**Choice of biaxial strain in the (001) plane for a target maximum zone-centre phonon frequency without LO shift in SiC (zinc blende)**

This entry determines, by PBE calculations in VASP 6.6.1, the biaxial strain in the (001) plane at which SiC (zinc blende) attains a maximum zone-centre phonon frequency without LO shift of 739.81 cm⁻¹ within 2.00 cm⁻¹. For this question I am restricted to runs at 0, +1, +2 and +3 %.

Beginning with 0 %, I get 774.75 cm⁻¹. I began at an extreme setting, and the value came out too high. That leaves the settings on a single side, and of these I take +2 % next. The result is 752.55 cm⁻¹. A straight line through the last two runs reaches the target at about +3.1 %. The nearest setting available is +3 %, which gives 740.69 cm⁻¹. This is within the tolerance, so I stop here.